Our task is to find, among 13 crystals that contain lithium, a crystal whose maximum zone-centre phonon frequency without LO shift equals 316 cm⁻¹ within 40 cm⁻¹. Calculations with PET-OMat-S in UPET 0.3.1 are carried out for one candidate at a time.

The table below lists the volume per atom of the candidates, as obtained in earlier calculations.

| candidate | volume per atom (Å³) |
|---|---|
| Li2PdO2 (Immm) | 10.6 |
| LiMnAsO4 (I-4) | 14.2 |
| Li2WSnO6 (R3) | 10.9 |
| LiZrS2 (R3m) | 18.2 |
| LiAlC2O6 (R-3) | 9.0 |
| Li4InH4 (I4/m) | 10.6 |
| RbLiS2 (P3m1) | 27.5 |
| LiTiPbH6 (F-43m) | 11.7 |
| Li2AlGaO4 (C2/m) | 8.7 |
| Li2CrCoP2 (P-4m2) | 13.9 |
| LiLaGeP2 (Pmmm) | 19.4 |
| Li6Si2B (P-62m) | 13.1 |
| Li2CdCo6Si3 (Cmmm) | 11.7 |

The choice is guided by a tendency seen in earlier results for crystals that contain lithium: a larger volume per atom mostly goes with a lower maximum zone-centre phonon frequency without LO shift. The first candidate is Li2WSnO6. Its maximum zone-centre phonon frequency without LO shift comes out as 830 cm⁻¹. Since the value is too high, the next candidate should have a larger volume per atom. We choose LiZrS2 (18.2 Å³), which gives 338 cm⁻¹. The result matches the target of 316 cm⁻¹ within the tolerance, so this is the crystal we were looking for.